For 12 crystals that contain indium, the aim is to find one with a band gap of 3.5 eV (tolerance 0.1 eV). The band gap was obtained one candidate at a time, using PBE in Quantum ESPRESSO. Prior to these calculations, the geometries were relaxed using another method, LDA.

The mean atomic mass is already known for every candidate and is listed below.

```json
[
  {"candidate": "In5SbAs2P2", "structure": "R3m", "mean atomic mass (u)": 90.77},
  {"candidate": "ScInO3", "structure": "R-3", "mean atomic mass (u)": 41.55},
  {"candidate": "Ga5InAs3P3", "structure": "P3m1", "mean atomic mass (u)": 65.09},
  {"candidate": "In2SbP", "structure": "Cm", "mean atomic mass (u)": 95.59},
  {"candidate": "AlGa2InO6", "structure": "R3", "mean atomic mass (u)": 37.72},
  {"candidate": "ZnAlInS4", "structure": "I-4", "mean atomic mass (u)": 47.92},
  {"candidate": "AlIn2AsP2", "structure": "P-3m1", "mean atomic mass (u)": 65.58},
  {"candidate": "YSc6InN8", "structure": "Pm", "mean atomic mass (u)": 36.59},
  {"candidate": "In2CoNi", "structure": "P4/mmm", "mean atomic mass (u)": 86.82},
  {"candidate": "Ga5InBi3As3", "structure": "P3m1", "mean atomic mass (u)": 109.60},
  {"candidate": "ScAlGaInO6", "structure": "R3", "mean atomic mass (u)": 35.25},
  {"candidate": "In2O3", "structure": "R-3c", "mean atomic mass (u)": 55.53}
]
```

The choice was guided by a trend seen in earlier results for crystals that contain indium: a higher mean atomic mass mostly comes with a smaller band gap. In5SbAs2P2 was calculated first and gives 0.0 eV. To bring the result up, ScAlGaInO6 was tried, having a lower mean atomic mass of 35.25 u. It gives 3.4 eV. The search therefore stops here, since this is the crystal that was sought.